This part searches for a value of the biaxial strain in the (0001) plane that brings the in-plane stress of CoNi4Si10 (R-3m) to −9.53 GPa. Results within 0.80 GPa count as a match. The method is LDA, and the program is VASP. We were limited to runs at -2.4, -1.2, +1.2 and +2.4 %.

The search begins at +1.2 %. Here the result is 4.01 GPa.

So far the result is too high. Since more stretching needs more tensile stress, the next setting should be −2.4 %. The run with −2.4 % gives −9.04 GPa. This result is within the tolerance of the target. The search ends here.